Search for the biaxial strain in the (0001) plane that gives SiGe5 (P3m1) the wanted strain normal to the plane

Using LAMMPS with Tersoff, a series of runs for SiGe5 (P3m1) was made to locate the biaxial strain in the (0001) plane that gives a strain normal to the plane of 0.38 % to within 0.08 %. At -2, -1, +1 and +2 %, and at no other setting, runs could be performed.

Starting at +2 %, the calculation yields -0.75 %. So far the result is too low, and a crystal that is stretched in a plane usually gets thinner across it. The search therefore moves to +1 %, where the value is -0.39 %.

The linear estimate based on the last two runs is about -1.1 %. Running at the nearest available setting, -1 %, yields 0.42 %. Since this is within the tolerance, no further runs are needed, and the search is complete after three runs.